Which strain along [100] under uniaxial stress yields a volume per atom of 12.252 Å³ (within 0.020 Å³) for Na2NiO2 (Immm)? We answer with PBEsol calculations in the unnamed plane-wave code. Runs are possible at 0, +1, +2 and +3 %, and at no other setting.

The search begins at 0 %, which gives 12.142 Å³. The current result is too low. We use the fact that stretching a crystal usually gives it more volume and choose +2 % as the next setting. This run gives 12.296 Å³. The last two runs, joined by a straight line, reach the target near +1.4 %. The run at +1 %, the nearest setting, returns 12.218 Å³. The target 12.252 Å³ lies between the results for +1 % and +2 %, which are neighbouring settings, but neither result falls within the tolerance. The closest is +1 %, with 12.218 Å³. A straight line between the two results reaches the target at about +1.4 %.